The task is to find, among 11 crystals that contain cadmium, a crystal whose bulk modulus is 55.8 GPa within 3.0 GPa. I run SevenNet-l3i5 in SevenNet for one candidate after another. The table below lists the volume per atom of each candidate, taken from earlier calculations.

| candidate | structure | volume per atom (Å³) |
|---|---|---|
| Cd4Te3Se | P-43m | 34.786 |
| Y2CdSiO6 | R-3 | 12.166 |
| Mg2Cd2TeS3 | Pmmm | 21.707 |
| Sr2CdSi2O7 | P-42_1m | 15.367 |
| ZnCd2Se3 | I-4m2 | 27.731 |
| CdGeAsP | R3m | 25.664 |
| AlCdSbSe | R3m | 30.049 |
| ZnCd5SeS5 | P2 | 25.672 |
| MgZnCd4N4 | P4/nmm | 15.483 |
| ZnCdCu2O4 | P4/mmm | 10.826 |
| CdSnAs2 | P-4m2 | 29.571 |

I choose the candidates using a trend from earlier results: among crystals that contain cadmium, the bulk modulus is mostly lower where the volume per atom is larger.

For Y2CdSiO6, the first candidate, I get a bulk modulus of 128.8 GPa. Too high. The next candidate should have a larger volume per atom, so I pick ZnCd2Se3 (27.731 Å³), which gives 48.2 GPa. The last two results, joined by a straight line, point to a volume per atom of about 26.263 Å³. I pick ZnCd5SeS5, the nearest remaining candidate with 25.672 Å³, which gives 54.2 GPa. This is the crystal I was after, which ends the search.